Target for Au (fcc): a Poisson's ratio of 0.393, within 0.002. I change the share of Au replaced by Pd and calculate each setting with EAM in LAMMPS. For this, I am restricted to runs at 0, 12.5, 62.5, 75 and 100 %.

Starting at 62.5 %, I get 0.398.

Above target. One run is not enough to choose a direction, so next is 100 %, giving 0.383.

By a straight line through the last two results, the target lies at about 75 %. I ran the nearest setting, 75 %, and got 0.394.

Close enough to 0.393. Search done.